Among 10 crystals that contain barium, the one with a band gap of 4.60 eV, within 0.10 eV, was sought. The band gap was calculated for one candidate at a time with evGW0@PBEsol in VASP. Before the present calculations, all structures had been relaxed using r2SCAN.

Known values of mean atomic mass for the candidates are given in the table.

| candidate | mean atomic mass (u) |
|---|---|
| BaSr2O3 (Cmcm) | 60.1 |
| Ba2SrO3 (Cmcm) | 68.4 |
| BaGaBO4 (Pnma) | 40.3 |
| BaSr5O6 (P-62m) | 56.0 |
| BaO (NiAs type) | 76.7 |
| BaWSe4 (I4_1/a) | 106.2 |
| BaWO4 (I4_1/a) | 64.2 |
| BaWS4 (I4_1/a) | 74.9 |
| Ba2ZrTiO6 (P4/mmm) | 51.0 |
| Ba2HfTiO6 (P4/mmm) | 59.7 |

The selection was guided by earlier results for crystals that contain barium, in which a higher mean atomic mass is mostly accompanied by a smaller band gap.

1. For BaWSe4, the first candidate, the calculation gave 2.21 eV.
2. This result is too low, so a candidate with a lower mean atomic mass was taken next: BaWS4, with a mean atomic mass of 74.9 u. It gave 3.02 eV.
3. A crystal with a lower mean atomic mass was needed after this low value, and BaSr5O6, at 56.0 u, was calculated, giving 4.58 eV.

Since the result corresponds to the target of 4.60 eV, this crystal was taken as the one sought.